At which biaxial strain in the (0001) plane does the volume per atom of ZrAs (P6_3/mmc) reach 20.63 Å³, within 0.04 Å³? We answer this with PBEsol calculations in the unnamed code. The accessible settings are restricted to 0, +1.2, +2.4 and +3.6 %.

The first run, at 0 %, gives 19.86 Å³.
+2.4 % is chosen next because the value is too low and stretching a crystal usually gives it more volume. This run gives 20.37 Å³.
The last two results, joined by a straight line, meet the target at roughly +3.6 %. At +3.6 %, the nearest setting, the calculation yields 20.63 Å³.
This value falls inside the tolerance, which concludes the search.